For LaCN2Cl (P2_1/m), the biaxial strain in the (001) plane is varied until the calculated density equals 4.387 g/cm³ within 0.010 g/cm³. All runs use PET-OMAD-S in UPET 0.3.1. Calculations are available only at the settings 0, +1.5, +3 and +4.5 %.

The first run, at +4.5 %, gives 4.225 g/cm³. The value so far is too low. Since stretching a crystal usually lowers its density, the next run used +1.5 %, which gave 4.382 g/cm³. This meets the target of 4.387 g/cm³ within the tolerance, and the search concludes after two runs.